Search over biaxial strain in the (0001) plane for the density of MgGeN2 (P3m1)

Goal: find the biaxial strain in the (0001) plane at which the density of MgGeN2 (P3m1) reaches 4.337 g/cm³, within 0.008 g/cm³. Calculated with PET-MAD-S 1.6 in UPET. We can compute at -0.8, 0, +0.8 and +1.6 % and at no other settings.

Initial setting +0.8 %. Got 4.282 g/cm³. The result is too low. From physics, stretching a crystal usually lowers its density. So the search goes to -0.8 %. It gives 4.397 g/cm³. By a straight line through the last two points, the target lies at about +0.03 %. The run at 0 %, the closest setting available, gives 4.338 g/cm³. The result is within the tolerance. The search is finished after three runs.

Table of runs, in order:

```
strain (%)  density (g/cm³)
0.8                   4.282
-0.8                  4.397
0                     4.338
```